# Exercise: the electron affinity of GeS2 (single layer) as a function of the strain along the line at right angles to a shortest lattice vector under uniaxial stress

For GeS2 (single layer), we look for the strain along the line at right angles to a shortest lattice vector under uniaxial stress at which the electron affinity comes to 3.84 eV, allowing a deviation of 0.02 eV. Each run uses vdW-DF-cx in SIESTA 5.4.2. Calculations are available only at the following settings: -1.5, 0, +1.5 and +3 %.

To start, we try +1.5 %, which gives 4.08 eV. The value is too high, but one result does not show the direction. A second run at +3 % gives 4.26 eV. From a linear estimate based on the last two results, the target lies near -0.5 %. At 0 %, the closest setting, the result is 3.92 eV. Continuing in the same direction to -1.5 % gives 3.83 eV. That value lies close enough to the target of 3.84 eV, and the search stops after four runs.